A screen of crystals that contain arsenic by estimated Vickers hardness

Among 10 crystals that contain arsenic, the search looks for one with an estimated Vickers hardness of 6.0 GPa (within 0.1 GPa). Each candidate is calculated separately with PET-OMat-S+D3(BJ) in UPET. The following table collects the bulk modulus of the candidates, as found in earlier calculations.

```
candidate,bulk modulus (GPa)
Al2GaSbAs2 (P3m1),62.2
Ga5SbAsP3 (P1),70.1
AlGaInAs3 (Cm),63.2
AlGaSbAs (Pm),58.2
B2SbAs (P3m1),115.7
Al2In5As6P (Imm2),60.0
AlGa2As3 (Cm),68.7
Al2In4SbAs5 (Cm),55.0
Ga4In2Sb3As3 (P3m1),53.6
Al2In4As3P3 (Cm),64.5
```

The choice of candidates is guided by earlier results for crystals that contain arsenic. In these, a higher bulk modulus has mostly come with a higher estimated Vickers hardness.

The first candidate is B2SbAs, and its estimated Vickers hardness comes out as 14.6 GPa.

To bring the result down, the search picks a crystal with a lower bulk modulus: AlGa2As3 (68.7 GPa). It gives 6.0 GPa.

The result for AlGa2As3, 6.0 GPa, is within the tolerance, so the search ends here after two runs.